At which pressure does the shortest interatomic distance of BAs (zinc blende) come to 2.082 Å, within 0.002 Å? Calculations with PBE, carried out in the unnamed plane-wave code, are used to answer this. Runs are possible at 0, 0.7, 3 and 30 GPa, and at no intermediate or other setting.

The search begins at 3 GPa, where the result is 2.067 Å.
The current value is too low. It is known that pressure usually brings the atoms closer together, so the search continues with 0.7 GPa, which yields 2.079 Å.
A straight line through the last two runs reaches the target at about 0.13 GPa. The nearest available setting is 0 GPa, which gives 2.083 Å.
The result agrees with the target of 2.082 Å within the tolerance, so the search is complete after three runs.